# Selection of a crystal with a given maximum atomic spin moment from a set of crystals of space group Fm-3m

The task is to identify which of 14 crystals of space group Fm-3m has a maximum atomic spin moment of 7.20 μB within 0.20 μB. Candidates are calculated one after another with PBE+U, using VASP.

The candidates are listed below together with their volume per atom, taken from earlier calculations.

| candidate | volume per atom (Å³) |
|---|---|
| Li23Gd6C | 22.5 |
| Ba2LuVO6 | 14.0 |
| Sr2ZrMnO6 | 12.8 |
| Ba2GdReO6 | 15.4 |
| KGd3F10 | 15.0 |
| Rb2NiAgF6 | 15.7 |
| Gd6Ag23Ge | 20.8 |
| Ba2NbFeO6 | 13.8 |
| Cs2NaGdCl6 | 33.0 |
| Sr2VWO6 | 13.2 |
| Ba2ZrMnO6 | 13.5 |
| K2LiGdCl6 | 28.5 |
| Sr2GdSbO6 | 15.2 |
| Ba2CrSeO6 | 13.2 |

The choice of the next candidate was guided by earlier results for crystals of space group Fm-3m, according to which the maximum atomic spin moment mostly rises with the volume per atom.

For Sr2VWO6, the first candidate, the maximum atomic spin moment is calculated to be 2.45 μB. As the value falls short of the target, a candidate with a larger volume per atom is chosen, namely Li23Gd6C (22.5 Å³), which yields 7.12 μB. As this value lies within the tolerance of the target, the search among the crystals was concluded with this candidate.